We look for a crystal among 11 point defects in crystals that contain titanium whose defect formation energy is 3.8 eV, to within 0.5 eV. Each candidate is calculated separately with r2SCAN, using the unnamed code.

The following table gives, for each candidate, the outward shift of the neighbours as found in earlier calculations.

| candidate | crystal structure | defect | mean outward shift of neighbours (Å) |
|---|---|---|---|
| Ti2Pt2SiGe | R3m | Si vacancy, cell of 23 atoms | 0.1 |
| Ti6Ni16Ge7 | Fm-3m | Ge vacancy (site 2 of 2), cell of 28 atoms | −0.1 |
| TiTaCN | R3m | N vacancy, cell of 27 atoms | 0.0 |
| Ti3NbSi4 | Pmmm | Ti vacancy (next to 8 Si and 4 Ti), cell of 31 atoms | 0.0 |
| Hf4TiC2N3 | R3m | Ti-on-Hf antisite (site 3 of 4), cell of 30 atoms | 0.0 |
| Y2Ti2O7 | Fd-3m | Ti vacancy, cell of 43 atoms | 0.2 |
| BaTiO3 | Cmm2 | O vacancy (5-fold site), +2.4% biaxial strain in the (110) plane, cell of 39 atoms | 0.4 |
| Ti3GeO8 | C2/m | Ge vacancy, cell of 47 atoms | 0.2 |
| ZrTi3O8 | Pmm2 | Zr vacancy, cell of 47 atoms | 0.4 |
| Ti3WSi8 | Amm2 | W-on-Ti antisite (site 2 of 2), cell of 36 atoms | 0.0 |
| TiIr2WO8 | Immm | O vacancy (next to 2 Ir and 1 Ti), cell of 23 atoms | 0.0 |

Among point defects in crystals that contain titanium, a larger outward shift of the neighbours mostly goes with a higher defect formation energy, as earlier results show. We use this to choose which candidate to calculate.

1. We start with the N vacancy in TiTaCN and obtain a defect formation energy of 2.4 eV.
2. We are below the target and go to a larger outward shift of the neighbours: the calculation for the Si vacancy in Ti2Pt2SiGe, with an outward shift of the neighbours of 0.1 Å, yields 4.2 eV.

The Si vacancy in Ti2Pt2SiGe meets the target of 3.8 eV with 4.2 eV. The search took two runs.